Screening of crystals of two elements for a target density

Target: a density of 3.6 g/cm³, within 0.3 g/cm³, among 11 crystals of two elements. Each candidate is calculated separately with PBE in the unnamed code.

The following table gives the mean atomic mass, known beforehand, for every candidate.

| candidate | structure | mean atomic mass (u) |
|---|---|---|
| Ca2Cu5 | F-43m | 56.84 |
| SnTe | P4/nmm | 123.16 |
| Ta4H3 | Pm-3m | 103.83 |
| TeS2 | P6/mmm | 63.91 |
| SiGe4 | I4/mmm | 63.72 |
| Ge5F | Cmmm | 63.69 |
| Rh3I | Cu3Au type | 108.91 |
| Nb3B5 | P-6m2 | 41.60 |
| Pb3Se | R-3c | 175.14 |
| TiB4 | P6/mmm | 18.22 |
| GaS2 | R3m | 44.61 |

Among crystals of two elements, a higher mean atomic mass mostly goes with a higher density, according to earlier results. The choice of the next candidate follows this trend. The first candidate is Nb3B5. Its density comes out as 6.8 g/cm³. Above target, so the next choice is TiB4, with a lower mean atomic mass of 18.22 u. It yields 3.8 g/cm³. This is within the tolerance of the target, so this crystal is the one sought.